At which pressure does the density of ReW2MoSe8 (P3m1) reach 9.83 g/cm³, within 0.05 g/cm³? This is answered with PBE+D3(BJ) calculations in GPAW 26.7.0. The available settings are 0, 2, 4, 6 and 8 GPa. Runs at other values are not possible.

We start at 0 GPa and obtain 9.04 g/cm³. So far the result is too low. From physics we know that pressure raises the density. Following that, the next run is at 2 GPa, which gives 9.36 g/cm³.

Drawing a straight line through the last two points puts the target near 4.9 GPa. We run at 4 GPa, the closest setting, and get 9.62 g/cm³. A linear estimate through the two latest runs points to about 5.6 GPa. Taking the nearest setting, 6 GPa, we obtain 9.83 g/cm³. With this, the target 9.83 g/cm³ is met within the tolerance. The search is complete.